### Finding a crystal with the wanted density among crystals of space group Imm2 that contain sulfur

Among 13 crystals of space group Imm2 that contain sulfur, I wanted one with a density of 4.593 g/cm³, to within 0.200 g/cm³. The density was calculated with PBEsol in SIESTA 5.4.2 for one candidate at a time. This table gives the mean atomic mass of each candidate, known before the search.

```json
[
  {"candidate": "TaSnTe2S2", "mean atomic mass (u)": 103.2},
  {"candidate": "NaLi5S3", "mean atomic mass (u)": 17.1},
  {"candidate": "Be4CdTe4S", "mean atomic mass (u)": 69.1},
  {"candidate": "CdHg4Te4S", "mean atomic mass (u)": 145.7},
  {"candidate": "Na5LiS3", "mean atomic mass (u)": 24.2},
  {"candidate": "WSnTe2S2", "mean atomic mass (u)": 103.6},
  {"candidate": "Be4CdSe4S", "mean atomic mass (u)": 49.6},
  {"candidate": "AlW2Mo2S8", "mean atomic mass (u)": 64.8},
  {"candidate": "Zn2CdHg2S5", "mean atomic mass (u)": 80.5},
  {"candidate": "Zn2Hg2SnS5", "mean atomic mass (u)": 81.1},
  {"candidate": "Zn4CdTe4S", "mean atomic mass (u)": 91.6},
  {"candidate": "Zn2CdSe2S", "mean atomic mass (u)": 72.2},
  {"candidate": "MoSnTe2S2", "mean atomic mass (u)": 89.0}
]
```

Earlier results for crystals of space group Imm2 that contain sulfur show that those with a higher mean atomic mass mostly have a higher density. I used this to guide the choice.

1. I began with NaLi5S3 and got 1.676 g/cm³.
2. Below the target, so I went to a higher mean atomic mass. Zn2CdHg2S5 (80.5 u) gives 5.844 g/cm³.
3. Drawing a straight line through the last two results points to a mean atomic mass near 61.5 u. I ran AlW2Mo2S8, with 64.8 u, and got 6.196 g/cm³.
4. AlW2Mo2S8 broke the rule of thumb, moving away from the target, so mean atomic mass is only a rough guide. The search continued. To bring the value down I chose Na5LiS3, with a lower mean atomic mass (24.2 u). It gives 1.828 g/cm³.
5. From a linear estimate over the last two runs, the mean atomic mass should be about 49.9 u. The closest remaining candidate is Be4CdSe4S at 49.6 u, which gives 4.547 g/cm³.

That matches the target of 4.593 g/cm³ within the tolerance, so this crystal is the one, found after five runs.